The task is to pick from 12 crystals of three elements one whose transverse speed of sound is 1.89 km/s, to within 0.10 km/s. I run PET-MAD-S 1.6 calculations in UPET 0.3.1 for one candidate after another. Here is the volume per atom of each candidate as known from earlier calculations.

\begin{tabular}{lrr}
\hline
candidate & structure & volume per atom (Å³) \\
\hline
BeHgS2 & P3m1 & 19.6 \\
GaIn2Bi3 & Imm2 & 36.2 \\
MgHfZn4 & F-43m & 16.1 \\
La3Pt3Sb4 & I-43d & 25.2 \\
WSi3C4 & P3m1 & 10.9 \\
VGaC2 & R3m & 12.0 \\
Ga2CdS4 & Ama2 & 23.0 \\
MoTeO6 & P4/mmm & 13.6 \\
YScN2 & Cm & 13.0 \\
LuB2C2 & P4/mbm & 9.8 \\
Mg3Se2S & Cmc2\_1 & 25.1 \\
Al6CuRu2 & C2/m & 13.8 \\
\hline
\end{tabular}

Among crystals of three elements, a larger volume per atom has mostly gone with a lower transverse speed of sound in earlier results, and this guides my choice.

1. First I calculate GaIn2Bi3: 1.64 km/s.
2. To bring the value up I need a smaller volume per atom, so I calculate La3Pt3Sb4 (25.2 Å³) and find 1.78 km/s.
3. Linear estimate: a volume per atom of about 16.6 Å³. Among the remaining crystals MgHfZn4 is closest, with 16.1 Å³, and I find 1.96 km/s.

That matches the target of 1.89 km/s within the tolerance, so I stop here.